Which of these 9 point defects in crystals that contain ruthenium has a defect formation energy of 2.79 eV, within 0.10 eV? We find out by running LDA in the unnamed plane-wave code on one candidate at a time.

From earlier calculations we already have the maximum shift of a host atom of each candidate, and we put them in a table.

```json
[
  {"candidate": "La7PdRuTe2", "crystal structure": "Cm", "defect": "Ru-on-La antisite (site 1 of 7), cell of 33 atoms", "max. shift of a host atom (Å)": 0.79},
  {"candidate": "TaNbRu6", "crystal structure": "C2/m", "defect": "Ta vacancy, cell of 31 atoms", "max. shift of a host atom (Å)": 0.11},
  {"candidate": "CoPd2RuSi8", "crystal structure": "P2/m", "defect": "Co-on-Pd antisite (site 1 of 2), cell of 24 atoms", "max. shift of a host atom (Å)": 0.15},
  {"candidate": "EuRu4P12", "crystal structure": "Im-3", "defect": "Eu interstitial, cell of 35 atoms", "max. shift of a host atom (Å)": 0.99},
  {"candidate": "Ru3OsB8", "crystal structure": "Amm2", "defect": "N interstitial, cell of 37 atoms", "max. shift of a host atom (Å)": 0.49},
  {"candidate": "Ru3Mo", "crystal structure": "P6_3/mmc", "defect": "Mo vacancy, cell of 23 atoms", "max. shift of a host atom (Å)": 0.07},
  {"candidate": "RuSi", "crystal structure": "P2_13", "defect": "Si vacancy, cell of 31 atoms", "max. shift of a host atom (Å)": 0.11},
  {"candidate": "Y2Ru2O7", "crystal structure": "Fd-3m", "defect": "O vacancy (next to 4 Y), cell of 43 atoms", "max. shift of a host atom (Å)": 0.17},
  {"candidate": "NiRuSi2", "crystal structure": "P2_1", "defect": "Si-on-Ni antisite, cell of 32 atoms", "max. shift of a host atom (Å)": 0.21}
]
```

We lean on a trend from earlier results. In point defects in crystals that contain ruthenium, the ones with a larger maximum shift of a host atom mostly show a lower defect formation energy, and that tells us where to look.

1. We start with the Si-on-Ni antisite in NiRuSi2, and its defect formation energy comes out at 2.92 eV.
2. That lands too high. We choose the N interstitial in Ru3OsB8, which has a larger maximum shift of a host atom of 0.49 Å, and get 2.86 eV.

So this is the crystal we are looking for, and we stop after two runs.